In this exercise we ask at which strain along the line at right angles to a shortest lattice vector under uniaxial stress the film height of Ni2PBr2Cl (single layer) reaches 5.298 Å, within 0.008 Å. We answer the question with PBEsol calculations in VASP. You are limited to the settings -3, -1.5, 0, +1.5 and +3 %, and no runs can be made at values in between.

The first calculation, at +1.5 %, yields 5.176 Å.

The result falls short of the target. To find out which way to move, we need a second run, at 0 %, and this one gives 5.213 Å.

The linear estimate based on the last two runs is about -3.4 %. Since -3 % is the nearest setting we have, we run there and find 5.295 Å.

At -3 % the result of 5.295 Å lies within the tolerance, and after three runs the search is complete.